Finding the biaxial strain in the (110) plane that gives CdTe (rock salt) a chosen strain normal to the plane

The task is to find the biaxial strain in the (110) plane at which CdTe (rock salt) has a strain normal to the plane of -0.7 %, within 0.1 %. The calculations use HSE06 in VASP. Results can be obtained at -1.5, -0.75, +0.75 and +1.5 % only.

At -0.75 %, the first calculation gives 0.7 %.

So far the value is too high. It is known that a crystal that is stretched in a plane usually gets thinner across it. This points to +1.5 % as the next setting. The result is -1.3 %.

The linear estimate from the last two runs is about +0.82 %. The next run uses the nearest available setting, +0.75 %, and gives -0.7 %.

This matches the target of -0.7 % within the tolerance. The search stops here.